Which of 12 crystals of space group Fd-3m reaches a mean nearest-neighbour distance of 3.0223 Å, within 0.0500 Å? We answer this with PBE in VASP, calculating one candidate at a time. The table below lists the mean atomic mass of each candidate, which is already known.

\begin{tabular}{lr}
\hline
candidate & mean atomic mass (u) \\
\hline
Si3N4 & 20 \\
Co3Se4 & 70 \\
RbOs2S6 & 73 \\
AuO2 & 76 \\
TiS2 & 37 \\
TiO2 & 27 \\
Co3Te4 & 98 \\
NaSbP2 & 52 \\
Pb2SeS & 131 \\
Sn3N4 & 59 \\
AgO2 & 47 \\
Ge3N4 & 39 \\
\hline
\end{tabular}

The search draws on a trend from earlier results: crystals of space group Fd-3m with a higher mean atomic mass mostly have a larger mean nearest-neighbour distance. The search begins with Co3Te4, which gives 2.4644 Å. That is too low, so the next candidate has a higher mean atomic mass: Pb2SeS, at 131 u. It gives 3.0366 Å. This crystal reaches the target of 3.0223 Å within the tolerance, and the search stops.